**Thickness of a film with (100) faces needed for the target electron affinity of SnO2 (P4_2/mnm)**

We look for the thickness of a film with (100) faces at which SnO2 (P4_2/mnm) has an electron affinity of 6.21 eV, within 0.02 eV. All runs use HSE06@PBE in GPAW 26.7.0. All calculations use structures relaxed with PBEsol. The available settings are limited to 4.8, 7.2, 9.5 and 11.9 Å.

Run 1 at 4.8 Å gives 6.08 eV.

Result of the first run: too low, at the end of the range of settings. The search therefore continues on the one remaining side, with 7.2 Å, which gives 6.21 eV. That lies within tolerance of the target of 6.21 eV. The search ends after two runs.